Calculations with ABINIT at the PBE level are applied to 9 crystals that contain silicon, one at a time, to find a crystal whose band gap is 2.0 eV within 0.2 eV. All crystals were first relaxed at the PBEsol level, and these structures were then used throughout. Each candidate's mean atomic mass, known from the outset, is collected in the table that follows.

| candidate | mean atomic mass (u) |
|---|---|
| Pd6Si2Ge (P-6) | 85.3 |
| SnSiO4 (Cmmm) | 35.1 |
| HfTiV2Si8 (Amm2) | 46.1 |
| Hg2SiGeN4 (P3m1) | 69.7 |
| SiO2 (P3_221) | 20.0 |
| Al2Si2O7 (C2/c) | 20.2 |
| Si9Ge (I-4m2) | 32.5 |
| CaLi2SiO4 (I-42m) | 18.3 |
| Si3Pb3N8 (Pm) | 58.4 |

Since earlier results for crystals that contain silicon show that those with a higher mean atomic mass mostly have a smaller band gap, the mean atomic mass of each candidate offered a guide to where its band gap would lie.

The search starts with HfTiV2Si8, for which the calculation gives 0.0 eV. As the result falls short of the target, the search turns to a crystal with a lower mean atomic mass, namely SnSiO4 (35.1 u), and obtains 2.1 eV. The crystal thus satisfies the requirement, and the search concluded after two runs.